# Selecting from crystals of space group P3m1 that contain selenium by shear modulus

Sought here is a crystal among 10 crystals of space group P3m1 that contain selenium with a shear modulus of 20.46 GPa, within 0.40 GPa. Values come from PET-MAD-S 1.6 in UPET 0.3.1, one candidate at a time.

The volume per atom of each candidate is known from earlier calculations, as listed below.

```
candidate,volume per atom (Å³)
Zn4Te2SeS,24.77
Hg4Te2SeS,31.67
Cd6TeSe3S2,28.57
Mg4TeSeS2,26.06
Zn5Hg3SeS7,22.27
CdSnPbSe3,26.56
SnPbSeS,28.51
Cd4Te2SeS,30.95
MgZn4Cd3Se8,25.39
Hg4SeS3,27.03
```

The choice is guided by earlier results for crystals of space group P3m1 that contain selenium: where the volume per atom is larger, the shear modulus is mostly lower. A first calculation, for Cd6TeSe3S2, returns 15.49 GPa. Too low. Turning to a smaller volume per atom, the next candidate is Mg4TeSeS2 (26.06 Å³), which gives 18.11 GPa. Linear estimate: a volume per atom near 23.81 Å³. The closest remaining candidate is Zn4Te2SeS at 24.77 Å³, which yields 27.64 GPa. From the last two results, a straight line points to a volume per atom near 25.74 Å³. Running MgZn4Cd3Se8, at 25.39 Å³, gives 20.68 GPa. That matches the target of 20.46 GPa, so this is the crystal the search was looking for. Total: four runs.